**Search over biaxial strain in the (001) plane for a prescribed volume per atom of CuRh2Sn (Heusler)**

At which biaxial strain in the (001) plane does the volume per atom of CuRh2Sn (Heusler) come to 15.354 Å³ within 0.020 Å³? This was determined from a series of PBE calculations performed with GPAW 26.7.0. Runs are available at 0, +1.2, +2.4 and +3.6 % and at no other settings.

A calculation at 0 % gives a value of 15.097 Å³.

Because stretching a crystal usually gives it more volume, a result that is too low points towards +2.4 %. The calculation at that setting gives 15.360 Å³. This lies within the tolerance, and the search ends here.